Calculations with PBEsol, run in the unnamed plane-wave code, are used to find the share of Zr replaced by Sn at which ZrO2 (P4_2/nmc) has a lattice parameter c of 5.24 Å to within 0.01 Å. Runs can be performed only at 0, 25, 50, 75 and 100 %.

Starting at 0 % gives 5.18 Å.

The search began at one end of the range, where the value came out too low. Moving to the only side left, 50 % gives 5.29 Å.

Drawing a straight line through the last two results gives about 27 %, so the next run is at 25 %, the nearest setting. It gives 5.23 Å.

This is within the tolerance, so the search ends.

For reference, the runs are tabulated here in the sequence in which they were made.

```
share replaced (%),c (Å)
0,5.18
50,5.29
25,5.23
```